The aim is to find the strain along [010] under uniaxial stress at which MnFeNi5Pd (Amm2) has a volume per atom of 11.86 Å³, to within 0.01 Å³. Runs are made with PBE in VASP 6.6.1. Possible runs are restricted to the settings -3.6, -2.4, -1.2 and 0 %.

At 0 % the result is 11.90 Å³. Current value: too high. Because stretching a crystal usually gives it more volume, the search moves toward −1.2 %. Result: 11.86 Å³. Since this lies within the tolerance, the setting is accepted and the search ends.